**Finding the pressure at which MnGeO3 (R3c) reaches a target lattice parameter c**

We now ask at which pressure the lattice parameter c of MnGeO3 (R3c) reaches 13.015 Å, to within 0.020 Å, and we answer this with calculations using PET-OMat-S in UPET. Here the choice is limited: a run can be performed at 0, 2.5, 5, 7.5 and 10 GPa, and at no other setting.

At 0 GPa, the first calculation gives a value of 13.205 Å. We know that pressure usually shortens the lattice parameters. With the current value too high, this points us toward 2.5 GPa, and the run there gives 13.112 Å. A straight line through the last two runs reaches the target at about 5.1 GPa. The nearest available setting is 5 GPa, which gives 13.027 Å. This meets the target of 13.015 Å within the tolerance, which brings the search to an end.